Setting the volume per atom of W2MoN3 (Imm2) by varying the biaxial strain in the (001) plane

Calculations with r2SCAN in VASP 6.6.1 are used to find a biaxial strain in the (001) plane for W2MoN3 (Imm2). At that setting, the volume per atom should equal 10.06 Å³ within 0.02 Å³. Calculations are available only at the following settings: -1.2, 0, +1.2 and +2.4 %.

We begin at 0 %. The result is 10.21 Å³.

So far the result is too high. It is known that stretching a crystal usually gives it more volume. The search therefore moves to -1.2 %. The value there is 10.06 Å³.

This lies within the tolerance of the target, so the search ends.